Search among 8 crystals of space group P-4m2 for a minimum direct gap of 1.671 eV, within 0.080 eV. Each candidate is calculated separately with AM05, using Elk 10.4.9. The structures used here are those relaxed with PBE. The mean atomic mass is already known for each candidate and is listed below.

```
candidate  mean atomic mass (u)
HfTiS4                     59.1
ZrGeO4                     38.0
Al4AsP3                    34.5
GaAlP2                     39.7
Cd2TeSe                   107.8
ZrHfO4                     55.6
ScNbO4                     33.6
ZrTiO4                     33.8
```

The choice is guided by earlier results for crystals of space group P-4m2: in these, a higher mean atomic mass mostly comes with a smaller minimum direct gap.

1. The first candidate is ScNbO4. Its minimum direct gap comes out at 2.102 eV.
2. Too high, so a higher mean atomic mass is chosen: GaAlP2, at 39.7 u. Result: 1.667 eV.

This is the crystal that was looked for. The search took two runs.